Which of 14 crystals of space group P2_1 has a band gap of 2.923 eV, within 0.100 eV? To find out, I calculated the band gap for one candidate at a time. I used PBE in VASP 6.6.1.

Each candidate has a known mean atomic mass. These values are given below.

<table>
<tr><th>candidate</th><th>mean atomic mass (u)</th></tr>
<tr><td>Al2NiRu</td><td>53.4</td></tr>
<tr><td>ZrGeO4</td><td>38.0</td></tr>
<tr><td>CsSbH2O4</td><td>40.1</td></tr>
<tr><td>Al2GaPN2</td><td>30.4</td></tr>
<tr><td>MnPtSiGe</td><td>87.7</td></tr>
<tr><td>SnCO4</td><td>32.5</td></tr>
<tr><td>SiPbO4</td><td>49.9</td></tr>
<tr><td>WMoO6</td><td>47.0</td></tr>
<tr><td>CoPdSiGe</td><td>66.5</td></tr>
<tr><td>MgZnSi2N4</td><td>25.2</td></tr>
<tr><td>CoNiSi2</td><td>43.4</td></tr>
<tr><td>SiGeS4</td><td>38.2</td></tr>
<tr><td>Mn2SiGe</td><td>52.6</td></tr>
<tr><td>ZrSiN2O</td><td>32.7</td></tr>
</table>

We use a trend to guide the search. For crystals of space group P2_1, earlier results link a higher mean atomic mass to a smaller band gap in most cases. For the first run, I chose ZrSiN2O. Its calculated band gap is 3.137 eV. The value lies above the target. A crystal with a higher mean atomic mass is therefore next. This is ZrGeO4, at 38.0 u. The result is 2.963 eV. The target of 2.923 eV is met within the tolerance. The search over crystals took two runs.